Adjusting the share of Si replaced by Sn to set the lattice parameter c of Si5Ge3 (Cm)

The search concerned Si5Ge3 (Cm): at which share of Si replaced by Sn would its lattice parameter c be 9.601 Å, within 0.060 Å? It was carried out with PET-MAD-S 1.6 in UPET. No settings other than 0, 40, 60, 80 and 100 % could be used for the runs.

At 80 %, the first calculation yielded 10.314 Å.

As the result lay above the target and the direction was not yet known, a second run was made at 60 %. This gave 10.199 Å.

Since the last step had moved toward the target without reaching it, the search went on to 40 %. This gave 9.820 Å.

The value had moved the right way but not far enough. The next run was made further along, at 0 %, and gave 9.601 Å.

The result was therefore close enough to the target of 9.601 Å, and no further runs were made.